## Finding a crystal with a required transverse speed of sound among crystals that contain germanium

Our question is which of 11 crystals that contain germanium has a transverse speed of sound equal to 5.270 km/s, within a tolerance of 0.070 km/s. We answer it by calculating one candidate at a time, with PET-MAD-S 1.6 in UPET. The following table lists the known mean atomic mass of each crystal.

| candidate | structure | mean atomic mass (u) |
|---|---|---|
| Si7Ge3 | R3m | 41.45 |
| Si3Ge3N8 | R3 | 29.59 |
| Si3Ge7 | Cm | 59.27 |
| Sc2GeTe | R-3m | 72.54 |
| GeSnTeSe | Cm | 99.48 |
| Mo2SiGe3 | Amm2 | 72.98 |
| Hf3Ge3N8 | Imm2 | 61.82 |
| Si5GeP8 | Cc | 32.92 |
| VSiGe | I4mm | 50.55 |
| TiWGeC | R3m | 79.09 |
| Zr3Ge3N8 | R3 | 43.12 |

Within crystals that contain germanium, earlier results show that the transverse speed of sound is mostly lower when the mean atomic mass is higher. This observation guides the choice that follows. For the first run we choose Hf3Ge3N8, and obtain 3.259 km/s. This is too low, so we next choose a crystal with a lower mean atomic mass: Si3Ge3N8, whose mean atomic mass is 29.59 u. It gives 5.304 km/s. The value of 5.304 km/s for Si3Ge3N8 lies within the tolerance, so no further candidates need to be calculated. The search took two runs.